The question addressed here is which biaxial strain in the (0001) plane gives MoSeS (R3m) a maximum zone-centre phonon frequency without LO shift of 440.95 cm⁻¹, with a tolerance of 0.60 cm⁻¹. The answer is obtained from PBE+D3(BJ) calculations in the unnamed code. Runs can be carried out at -3, -2, -1 and 0 % only.

At 0 %, the starting point, the calculation returns 437.16 cm⁻¹. With the first run placed at the limit of the range and its value below the target, the choice of direction is fixed. The workflow proceeds to -1 %, for which the result is 441.19 cm⁻¹. As this lies within the tolerance, the search terminates here.